# Screening crystals of space group Cm by band gap

Which of 15 crystals of space group Cm has a band gap of 3.389 eV, within 0.200 eV? Candidates are calculated one by one with HSEsol in VASP 6.6.1. All structures were relaxed with PBEsol before these calculations.

Known mean atomic mass for each candidate:

```
candidate     mean atomic mass (u)
MgZn3S4                      43.59
MgZn6CdO8                    41.06
Si2Ge                        42.93
MgZn3Se4                     67.04
YAl2Ga2InN6                  40.10
Sc2HfSiO7                    37.13
In2SiGeO7                    40.21
Mg2ZnHgTe2S2                 79.24
MgZn3O4                      35.56
MgZn3Te4                     91.36
HfTi3O8                      37.51
ScAl4InN6                    29.31
SiSn                         73.40
InAlN2                       42.45
Y2SiGeO7                     35.50
```

Among crystals of space group Cm, earlier results link a higher mean atomic mass to a smaller band gap in most cases. The search uses this to pick the next candidate.

Run 1, MgZn3Te4: 2.145 eV.

This lies below the target. A crystal with a lower mean atomic mass is tried next: Mg2ZnHgTe2S2, at 79.24 u. The result is 0.989 eV.

Mg2ZnHgTe2S2 goes the wrong way. Mean atomic mass alone does not decide the outcome. Result too low. Next candidate MgZn3S4, mean atomic mass 43.59 u, lower than before. Result 3.509 eV.

That matches the target of 3.389 eV, so this crystal is the answer. Search closed after three runs.